The goal: among 8 mercury-doped crystals that contain antimony, find a substitution energy of 0.07 eV. Within 0.01 eV is fine. The substitution energy comes from PBEsol, run in the unnamed code, candidate by candidate. First, the distance to the site's neighbours of each candidate. These come from earlier calculations.

```
candidate     crystal structure                      defect  mean distance to neighbours (Å)
In3Sb2P                    P3m1  Hg-doped, cell of 24 atoms                            2.741
Zn2Sn2SbAs3                  C2  Hg-doped, cell of 32 atoms                            2.643
GaInSb2                      Cm  Hg-doped, cell of 24 atoms                            2.760
GaAlSb2                   I-42d  Hg-doped, cell of 40 atoms                            2.748
AlGaIn2SbAs3                 Pm  Hg-doped, cell of 32 atoms                            2.632
AlGaIn2Sb3As                 Cm  Hg-doped, cell of 32 atoms                            2.717
Ta2AgSb3                  P-4m2  Hg-doped, cell of 24 atoms                            2.849
Al6InSb7                    R3m  Hg-doped, cell of 56 atoms                            2.751
```

For mercury-doped crystals that contain antimony, a larger distance to the site's neighbours mostly goes with a lower substitution energy. That is what earlier results show. So it guides our choice.

Let's begin with Hg-doped AlGaIn2SbAs3. We get 1.05 eV. The value is too high, so we move to a larger distance to the site's neighbours. We take Hg-doped Ta2AgSb3 (2.849 Å) and get 0.07 eV. That matches 0.07 eV. This is the one. It took two runs.